I tried to determine the pressure at which HgPbTe2 (R-3m) reaches a Fermi velocity of 6.622 ×10⁵ m/s, allowing a deviation of 0.050 ×10⁵ m/s. All runs were done with LAK in VASP 6.6.1. Before these calculations, I had relaxed the crystal structures with r2SCAN. The settings available to me were 0, 1, 2 and 4 GPa, and no others.

The first calculation was at 0 GPa, and the result was 6.124 ×10⁵ m/s. The starting setting was already at the limit of the range, and the value was too low, so only one direction was left to search. The run with 2 GPa gave 6.611 ×10⁵ m/s. That is close enough to the target of 6.622 ×10⁵ m/s, and the search ended after two runs.